**Mean nearest-neighbour distance of BN (P6_3/mmc) as a function of biaxial strain in the (0001) plane**

The aim here is to find the biaxial strain in the (0001) plane at which BN (P6_3/mmc) has a mean nearest-neighbour distance of 1.4386 Å, within 0.0010 Å. The mean nearest-neighbour distance was calculated with rev-vdW-DF2 in VASP. The setting can take only the values -1, -0.5, 0, +0.5 and +1 %, and no other values were available for the calculations.

At +1 %, the first calculation yields 1.4636 Å. Our value is too high. We know that stretching a crystal usually moves its atoms apart, so the next setting to try is +0.5 %, and it yields 1.4564 Å.

Moving in the same direction, but further, to −0.5 %, gives 1.4419 Å. The last step went in the right direction but not far enough, so the next run goes further, to −1 %. It gives 1.4346 Å. No available setting meets the tolerance. The results for −1 % and −0.5 %, which are neighbours, bracket the target of 1.4386 Å, and of the two, −0.5 % comes closest with 1.4419 Å. Linear interpolation puts the target at about −0.73 %.